# Target density of SiC (zinc blende) and the corresponding pressure

This memo sets out a search for the pressure giving SiC (zinc blende) a density of 3.32 g/cm³ within 0.01 g/cm³, using PBE calculations in ABINIT 10.8.3. Only the settings 0, 5, 10 and 20 GPa are available for calculation.

We began at 0 GPa, which gives 3.18 g/cm³. With the current result too low, the search moves to 10 GPa, because pressure raises the density. The new value is 3.32 g/cm³. This is within tolerance of the target, so the search ends after two runs.